For ZnCd5Te6 (P31m), we seek the biaxial strain in the (0001) plane at which the volume per atom comes to 33.18 Å³ within 0.08 Å³, using PET-MAD-S 1.6 calculations in UPET. Calculations are available only at -2, -1, 0, +1 and +2 %, so the answer must be chosen from these settings.

The search begins at 0 % with a value of 33.99 Å³. The value so far is too high. Since stretching a crystal usually gives it more volume, the next run uses −2 %, which gives 33.13 Å³.

The target of 33.18 Å³ is thereby reached within the tolerance, after two runs in total. Interpolation between the runs puts the exact value of 33.18 Å³ at about −1.88 %.